Screening point defects in crystals that contain palladium for a target maximum gap near the Fermi level

This search covers 9 point defects in crystals that contain palladium. The target maximum gap near the Fermi level is 0.35 eV, with a tolerance of 0.04 eV. One candidate at a time is calculated with r2SCAN, using VASP 6.6.1. For each candidate, earlier calculations provide the change in volume per atom. The table collects these values.

| candidate | crystal structure | defect | change in volume (%) |
|---|---|---|---|
| Rb2PdCl6 | Fm-3m | Ba-doped, cell of 36 atoms | −2.2 |
| LiZrAlPd | F-43m | Y-doped, cell of 32 atoms | 1.7 |
| PdS | P4_2/m | In-doped, cell of 32 atoms | 2.3 |
| ScPdSb | half-Heusler | Sr-doped, cell of 24 atoms | 3.1 |
| ZrPdSn | half-Heusler | Al-doped, cell of 24 atoms | −0.7 |
| Sr2PdO3 | Immm | F-doped, cell of 30 atoms | 0.9 |
| ThPdSn | half-Heusler | 12.5% As | −1.1 |
| K2PdCl4 | P4/mmm | Sr-doped, cell of 28 atoms | −2.3 |
| Na2PdC2 | P-3m1 | Rh-doped, cell of 30 atoms | 0.5 |

For point defects in crystals that contain palladium, earlier results link change in volume per atom and maximum gap near the Fermi level. When the change in volume per atom is larger, the maximum gap near the Fermi level is mostly smaller. This guides the search.

Al-doped ZrPdSn is the first candidate. It gives a maximum gap near the Fermi level of 0.61 eV. This is above the target. A larger change in volume per atom should help. Rh-doped Na2PdC2 has a change in volume per atom of 0.5 %, and its result is 0.31 eV. This is within the tolerance of the target. This crystal is the one we were looking for.